Search over biaxial strain in the (10-10) plane for a set maximum zone-centre phonon frequency without LO shift in Ru (hcp)

For Ru (hcp), the biaxial strain in the (10-10) plane is varied until the maximum zone-centre phonon frequency without LO shift comes within 2.00 cm⁻¹ of 283.92 cm⁻¹. All runs use EAM in LAMMPS 22 Jul 2025. Calculations can be run at -2.4, -1.6, -0.8 and 0 % and at no other settings.

At 0 %, the first result is 317.85 cm⁻¹. The first run sat at the edge of the available settings. It came out too high. Settings on only one side are left to try. The run with -0.8 % gives 306.22 cm⁻¹. The next setting comes from a straight line through the last two runs, which gives about -2.33 %. The nearest available choice is -2.4 %. The run there gives 285.21 cm⁻¹. The result meets the target within the tolerance. No further runs are needed.